# Selection from crystals that contain tellurium by Debye temperature

Which of 11 crystals that contain tellurium has a Debye temperature of 411 K, within 6 K? Candidates are calculated one after another with PBEsol in VASP 6.6.1.

Values of volume per atom already calculated for the candidates are collected in the following table.

| candidate | structure | volume per atom (Å³) |
|---|---|---|
| RbBiTe2 | R-3m | 37.8 |
| HgZnTe2 | P6_3mc | 31.2 |
| Cd4TeSe3 | Pmm2 | 29.6 |
| Zn4TeSe2S | Pmm2 | 22.9 |
| SnPbTeSe | R3m | 29.7 |
| Be4TeSe3 | P-43m | 18.2 |
| Cd4Te3Se | Amm2 | 32.7 |
| Cd3HgTeSe3 | P3m1 | 29.8 |
| Ca2Mg4Te3S3 | C2/m | 23.6 |
| Na4Ag4Te2SeS | I4mm | 22.5 |
| NaLi3Te2 | Pn-3m | 25.1 |

Earlier results for crystals that contain tellurium show that those with a larger volume per atom mostly have a lower Debye temperature. This is used to guide the choice of candidates.

1. The first candidate is HgZnTe2, with a Debye temperature of 166 K.
2. The result is too low. Be4TeSe3, whose volume per atom is smaller at 18.2 Å³, follows and gives 412 K.

With two runs made in total, this crystal is identified as the one sought.